### Matching a target ionisation energy within films with (110) faces

Target: an ionisation energy of 5.657 eV, within 0.040 eV, among 9 films with (110) faces. Candidates are computed in turn with SCAN in GPAW. The geometries used here were relaxed with r2SCAN beforehand. Each candidate's band gap, taken from earlier calculations:

| candidate | crystal structure | film | band gap (eV) |
|---|---|---|---|
| Al2SbP(110) | – | 9 Å, P at the surface | 1.032 |
| SnPbTe2(110) | P4/mmm | 9.6 Å | 0.361 |
| AlSb(110) | – | 9 Å, Sb at the surface | 0.983 |
| AlAs(110) | zinc blende | 8.0 Å | 1.479 |
| BeS(110) | zinc blende | 15.5 Å | 3.291 |
| Al2SbAs(110) | – | 9 Å, As at the surface | 1.119 |
| GaSb(110) | zinc blende | 11.0 Å | 0.496 |
| GeSnSe2(110) | Cmc2_1 | 12.5 Å | 1.244 |
| Li2S(110) | antifluorite | 22.1 Å | 3.975 |

Among films with (110) faces, those whose band gap is larger have mostly shown a higher ionisation energy in earlier results. The search uses this as a guide.

1. First up is Al2SbAs(110), at 5.212 eV.
2. The result is too low. Next comes AlAs(110), whose band gap is larger (1.479 eV). It gives 5.643 eV.

This is the crystal that was wanted, and the search ends.